## Searching crystals of space group P4mm for a wanted formation energy

Among 10 crystals of space group P4mm, I searched for one with a formation energy of -3.52 eV/atom, to within 0.10 eV/atom, calculating candidates one by one with r2SCAN+rVV10 in the unnamed plane-wave code.

For reference, here is the volume per atom of every candidate from earlier calculations.

```json
[
  {"candidate": "CdSnSe2", "volume per atom (Å³)": 27.2},
  {"candidate": "Sr2ZrHfO6", "volume per atom (Å³)": 14.0},
  {"candidate": "GeSnS2", "volume per atom (Å³)": 23.4},
  {"candidate": "Ba3HfTi2O9", "volume per atom (Å³)": 13.3},
  {"candidate": "CdPbO2", "volume per atom (Å³)": 17.5},
  {"candidate": "ZnSn3O4", "volume per atom (Å³)": 17.0},
  {"candidate": "Hf2Nb2CN3", "volume per atom (Å³)": 11.3},
  {"candidate": "GeSn3O4", "volume per atom (Å³)": 16.3},
  {"candidate": "Sr2ZrPbO6", "volume per atom (Å³)": 14.6},
  {"candidate": "Ba2GeSnF8", "volume per atom (Å³)": 16.1}
]
```

The choice is guided by earlier results for crystals of space group P4mm, where a larger volume per atom has mostly come with a higher formation energy.

Starting with GeSnS2, I obtain a formation energy of -0.27 eV/atom.

Too high, so I move to a smaller volume per atom and pick Ba3HfTi2O9 (13.3 Å³). The result is -3.56 eV/atom.

This is the crystal I was looking for.